The task is to find, among 14 crystals that contain niobium, a crystal whose longitudinal speed of sound is 6.03 km/s to within 0.06 km/s. Each candidate is calculated in turn with MACE-MPA-0, using MACE 0.3.16. The mean atomic mass of every candidate is known in advance and is given in the following table.

| candidate | structure | mean atomic mass (u) |
|---|---|---|
| NbMo2 | CdI2 type | 95 |
| ZrNb2CN2 | P-3m1 | 53 |
| NbMoN2 | Pmma | 54 |
| Cs2NbSbO6 | P4/mmm | 58 |
| NbCrAlC | P6_3mc | 46 |
| Ta3NbP4 | C2 | 95 |
| TaNb | R-3m | 137 |
| Nb2CrCN2 | P-3m1 | 46 |
| NbNi2Si2 | I4/mmm | 53 |
| Ta2NbCN2 | Amm2 | 82 |
| Zr6NbGeO16 | C2 | 40 |
| Ti3NbCo8 | R3m | 59 |
| Ba2TaNbO6 | P4/mmm | 64 |
| Lu2TaNbSi4O16 | P-4m2 | 41 |

For crystals that contain niobium, earlier results suggest that a higher mean atomic mass mostly goes with a lower longitudinal speed of sound. This trend helps us decide which candidate to try next.

We start with NbCrAlC, whose longitudinal speed of sound comes out as 7.24 km/s.

The result lies above the target. Following the rule of thumb, we pick a crystal whose mean atomic mass is higher, namely Ta2NbCN2 (82 u), and obtain 5.87 km/s.

Because the value is below the target, we look for a lower mean atomic mass and take Ba2TaNbO6 (64 u). Its result is 5.88 km/s.

The result lies below the target. Following the rule of thumb, we pick a crystal whose mean atomic mass is lower, namely Ti3NbCo8 (59 u), and obtain 6.04 km/s.

This matches the target of 6.03 km/s, so the search stops after four runs.